The question is which of 17 crystals of space group Pmm2 has a Debye temperature of 279.3 K, within 20.0 K. The Debye temperature is calculated for one candidate at a time with PET-MAD-S 1.6 in UPET.

For each candidate we already have the volume per atom from earlier calculations:

| candidate | volume per atom (Å³) |
|---|---|
| AlCuAg2 | 15.10 |
| Al4BiSb3 | 30.21 |
| AlGaSbN | 18.25 |
| AlGaAsN | 16.05 |
| AlInSbAs | 28.69 |
| Al3InSb2P2 | 25.92 |
| MgPbTeSe | 31.01 |
| MgCdHg2Te4 | 34.96 |
| Ti3Mo5N8 | 9.93 |
| AlGa5As4P2 | 21.95 |
| InAuPdPt | 16.91 |
| InAg6Bi | 19.55 |
| YSc2InN4 | 12.51 |
| AlGa3Sb3P | 26.64 |
| ZrHfNb2N4 | 11.19 |
| GeSn2Pb | 33.88 |
| TiWGe2 | 15.66 |

Among crystals of space group Pmm2, the earlier results show a trend: a larger volume per atom mostly comes with a lower Debye temperature. This tells us where to look.

The first candidate, GeSn2Pb, gives 173.8 K.

Since the result is too low, I moved to a crystal with a smaller volume per atom, namely AlInSbAs (28.69 Å³), which gives 250.6 K.

A straight line through the last two results puts the target at a volume per atom of about 26.75 Å³. Of the remaining candidates, AlGa3Sb3P is closest, at 26.64 Å³, and it gives 292.2 K.

With this result the crystal counts as a match for 279.3 K, and no further candidates need to be checked.